To determine the biaxial strain in the (010) plane at which Ge3C (C2/m) attains a mean nearest-neighbour distance of 1.9138 Å, within 0.0009 Å, a series of SevenNet-0 calculations was carried out in SevenNet. Only the settings -2, -1, 0, +1 and +2 % can be examined, as the runs are restricted to these values.

At 0 %, the initial run yields 1.9190 Å. Because stretching a crystal usually moves its atoms apart, a result that is too high points to the side of the range where -1 % lies, and the run at that setting gave 1.9138 Å. This lies within the tolerance, and the search ended there.